# Finding a target mean nearest-neighbour distance among crystals that contain lead

The question here was which of the 15 crystals that contain lead reaches a mean nearest-neighbour distance of 2.4529 Å to within 0.0400 Å. I used PET-OMAD-S in UPET and calculated the candidates one after the other.

Before calculating anything, I listed the known mean atomic mass of every candidate.

| candidate | mean atomic mass (u) |
|---|---|
| GePbC (P3m1) | 97.3 |
| CdPbTeS (R3m) | 119.8 |
| Si2SnPbC2 (P3m1) | 67.7 |
| RbPbBr3 (cubic perovskite) | 106.5 |
| TiSnPb2O6 (P2_1/c) | 67.7 |
| Pb5Te4Se (I4/mmm) | 162.5 |
| PtRhPb4 (Cmme) | 187.8 |
| Sc2Pb2P2C (P-6m2) | 82.6 |
| PbTiO3 (cubic perovskite) | 60.6 |
| BaZr2PbO6 (I4mm) | 62.3 |
| Si3SnPbC3 (P3m1) | 55.8 |
| MgSn2PbTe4 (Cmmm) | 122.4 |
| Zr3HfPb8 (Cm) | 175.8 |
| CdPbS2 (R3m) | 95.9 |
| AgPb (P4/mmm) | 157.5 |

For crystals that contain lead, earlier results suggest that the mean nearest-neighbour distance is mostly larger when the mean atomic mass is higher. I used this rule to pick candidates.

The search started with CdPbTeS, whose mean nearest-neighbour distance turned out to be 2.8747 Å.

Since the result was above the target, I moved to a lower mean atomic mass and tried Si2SnPbC2 (67.7 u), which gave 2.1018 Å.

A straight line through the last two results puts the target at a mean atomic mass of about 91.4 u. Of the candidates left, CdPbS2 (95.9 u) comes nearest, and it gave 2.5949 Å.

The straight line through the two most recent results meets the target at a mean atomic mass of about 87.8 u. The nearest candidate still left was Sc2Pb2P2C (82.6 u), which gave 2.4284 Å.

That meets the target of 2.4529 Å within the tolerance, so this is the crystal I wanted, found after four runs.